Here is our question. At which strain along [0001] under uniaxial stress does the density of La2ZnNiO6 (R-3) reach 7.21 g/cm³, within 0.01 g/cm³? We answer it with PBEsol calculations in VASP. Keep in mind that only a few settings are available. They are -1.5, 0, +1.5 and +3 %.

The first run is at 0 %. It gives 7.28 g/cm³. The current value is too high. Here the physics helps, since stretching a crystal usually lowers its density. The next setting is therefore +3 %. It gives 7.20 g/cm³.

This result is within the tolerance. No more runs are needed. The runs also allow an interpolation. It puts the setting for exactly 7.21 g/cm³ at about +2.63 %.